Search among crystals that contain sodium for a set density

Goal: among 12 crystals that contain sodium, find one with a density of 3.82 g/cm³ (tolerance 0.20 g/cm³). Each candidate is calculated separately in CP2K at the PBEsol level.

Listed below is the mean atomic mass of every candidate, known in advance.

```
candidate          mean atomic mass (u)
Na2ReMoO6 (R-3)                   42.41
Na2Se (P6_3/mmc)                  41.65
NaLaTi2Se6 (Amm2)                 73.15
NaIO3 (R3m)                       39.58
NaLiNb2O6 (R3)                    31.17
NaLaHfSnO6 (I-4)                  55.51
NaYS2 (R-3m)                      44.00
Na3ClO (Pm-3m)                    24.08
KNaTaNbO6 (F-43m)                 43.19
NaNbO2 (P6_3/mmc)                 36.97
NaLuS2 (R-3m)                     65.52
NaCl (rock salt)                  29.22
```

For crystals that contain sodium, earlier results link a higher mean atomic mass with a higher density in most cases. Candidates are picked with this in mind.

For Na3ClO, taken first, the density is 2.20 g/cm³. The result is below target. Next comes NaIO3, whose mean atomic mass is higher at 39.58 u, and it gives 3.87 g/cm³. This is the crystal that was looked for, so the search stops here.